Searching crystals of two elements for a wanted elastic constant C12

Using VASP with r2SCAN+D4, we calculate the elastic constant C12 of 17 crystals of two elements one at a time until one comes within 5.0 GPa of 127.4 GPa.

From earlier calculations, we have the following values of volume per atom for the candidates.

| candidate | volume per atom (Å³) |
|---|---|
| GaS (R-3m) | 21.8 |
| Cu2O (Pn-3m) | 12.7 |
| Bi2Se3 (R-3m) | 29.2 |
| GaN (zinc blende) | 11.3 |
| ZnTe (zinc blende) | 28.2 |
| BN (zinc blende) | 5.9 |
| MgS (zinc blende) | 22.4 |
| ZnSe (zinc blende) | 22.5 |
| BeO (zinc blende) | 6.8 |
| BeTe (zinc blende) | 22.4 |
| LaBi (rock salt) | 36.6 |
| CaTl (CsCl type) | 28.5 |
| BeS (zinc blende) | 14.3 |
| In2O (Pn-3m) | 21.0 |
| GaAs (zinc blende) | 22.5 |
| GaBi (zinc blende) | 31.6 |
| AlP (zinc blende) | 20.3 |

Looking at earlier results for crystals of two elements, a larger volume per atom usually comes with a lower elastic constant C12. The search makes use of this.

1. First up is ZnTe, which gives 40.7 GPa.
2. Since the result is below the target, the next candidate should have a smaller volume per atom. We pick BeS (14.3 Å³), which gives 67.0 GPa.
3. Too low, so a smaller volume per atom is called for. The next choice is BN, at 5.9 Å³, and it yields 180.6 GPa.
4. A linear estimate from the last two results points to a volume per atom near 9.8 Å³. The nearest remaining candidate is GaN, at 11.3 Å³, which yields 159.2 GPa.
5. Too high, so a larger volume per atom is called for. The next choice is Cu2O, at 12.7 Å³, and it yields 126.3 GPa.

That settles it: this is the crystal the search set out to find.